## Finding the biaxial strain in the (0001) plane that gives Sc3In2N5 (R-3m) a chosen minimum direct gap

The question here is at which biaxial strain in the (0001) plane the minimum direct gap of Sc3In2N5 (R-3m) reaches 1.78 eV, to within 0.01 eV. We answer it with PBE+rVV10L calculations in VASP 6.6.1. Before these calculations, the structures had been relaxed with another method, PBE. Keep in mind that the search is limited to the settings -1.5, -0.75, 0, +0.75 and +1.5 %, because runs can only be carried out at these.

A first run at 0 % returns 1.84 eV. That is higher than we want. One run alone does not show which way the setting should change, so a second run follows at -0.75 %, giving 1.78 eV. That is close enough to the target of 1.78 eV, and no further runs were needed. In total the search took two runs.